Among 10 crystals that contain germanium, a crystal with a degree of spin polarisation near the Fermi level of 36 %, within 2 %, is sought. Candidates are calculated one after the other with LDA in FLEUR MaX-R8.1. Prior to these calculations, all structures were relaxed with PBEsol. Each candidate is listed below with its mean atomic mass, which was known beforehand.

| candidate | structure | mean atomic mass (u) |
|---|---|---|
| Mn2CoRuGe2 | P-6m2 | 69 |
| GaFe6Ge2 | P-62m | 61 |
| Fe6Ge2B | P-62m | 55 |
| Mn2CoNiGe2 | P-6m2 | 62 |
| Fe3Ge | Cu3Au type | 60 |
| Mn3Ge | Cu3Au type | 59 |
| Mn2CoRhGe2 | P-6m2 | 69 |
| CoMoGe | P-62m | 76 |
| CrNiGe | P6_3/mmc | 61 |
| GdAgGe | P-62m | 113 |

For crystals that contain germanium, it is known from earlier results that a higher mean atomic mass mostly goes with a lower degree of spin polarisation near the Fermi level. Candidates are chosen with this in mind. A first calculation was made for CoMoGe, giving 10 %. To bring the result up, a candidate with a lower mean atomic mass is needed. The next calculation is for Fe6Ge2B, with a mean atomic mass of 55 u, and gives 37 %. The target of 36 % is met by this crystal, so the search is ended here.